A minimum direct gap of 2.89 eV, within 0.10 eV, is sought among 15 crystals that contain zinc. The minimum direct gap of each candidate is obtained separately from an RPBE calculation in GPAW 26.7.0. Values of the volume per atom from earlier calculations are available for all candidates and are shown below.

```
candidate,structure,volume per atom (Å³)
ZnS,wurtzite,20.92
ZnTe,wurtzite,30.51
ZnCdO2,Pmc2_1,14.94
ZnSe,wurtzite,24.44
ZnCdSeS,P3m1,25.68
Zn3TeSeS,P3m1,25.16
Mg3ZnO4,Pm-3m,10.06
MgZnO2,P3m1,12.68
ZnCd2SeS2,P3m1,26.08
ZnCd2Se3,I-4m2,28.60
CdZnS2,P-4m2,23.77
ZnCd2Te3,I-4m2,35.12
Zn2TeSe,P3m1,27.53
ZnTe,zinc blende,30.54
Mg2ZnO3,P-3m1,10.10
```

Within crystals that contain zinc, previous results suggest that a larger volume per atom usually comes with a smaller minimum direct gap, so the volume per atom serves as a guide.

The calculation for Zn3TeSeS, the first candidate, yields a minimum direct gap of 0.41 eV.

As the result is too low, the search moves to a smaller volume per atom and takes Mg3ZnO4 (10.06 Å³), which comes out at 3.05 eV.

Following a straight line through the last two results, the target should lie at a volume per atom of about 10.98 Å³. The nearest candidate still available is Mg2ZnO3, with 10.10 Å³, and it gives 2.89 eV.

The value is close enough to the target of 2.89 eV, so the search ends with this crystal.